## Search over the share of As replaced by P for a target lattice parameter b of Al2In3As5 (Imm2)

The share of As replaced by P at which the lattice parameter b of Al2In3As5 (Imm2) reaches 20.61 Å, within 0.03 Å, is sought by calculations with SevenNet-0 in SevenNet 0.13.0. Calculations are available for 0, 20, 60, 80 and 100 % only.

Starting at 100 %, a value of 20.52 Å is obtained. The first run was made at the extreme setting and gave a value that is too low, so only settings on one side remain. The next run, at 80 %, gives 20.60 Å. This result lies within the tolerance, so no further runs are made.